## Strain along [100] under uniaxial stress needed for a chosen minimum direct gap in Mg3Al2N4 (C2/c)

Target: a minimum direct gap of 5.30 eV for Mg3Al2N4 (C2/c), within 0.01 eV. I vary the strain along [100] under uniaxial stress and calculate with r2SCAN0, using VASP. The structures were relaxed beforehand with r2SCAN. I have no settings other than -1.2, 0, +1.2 and +2.4 % to work with.

Starting point 0 %. Result: 5.27 eV. Too low. One run does not show which way to go, so I try -1.2 %. It gives 5.29 eV. This is close enough to 5.30 eV. The search ends after two runs.